**Tuning the volume per atom of InP (zinc blende) through the share of In replaced by Ga**

We look for the share of In replaced by Ga that brings the volume per atom of InP (zinc blende) to 19.7 Å³ (tolerance 0.3 Å³), calculating with PET-MAD-S 1.6+D3(BJ) in UPET 0.3.1. Only a fixed set of settings can be run here: 0, 25, 50, 75 and 100 %.

The first run, at 50 %, gives 22.5 Å³. The value is above the target. To see which way the setting acts, we try 0 % and get 25.4 Å³. A linear estimate from the last two points puts the target near 98 %. We run the closest available setting, 100 %, and get 19.9 Å³. This meets the target, and we stop.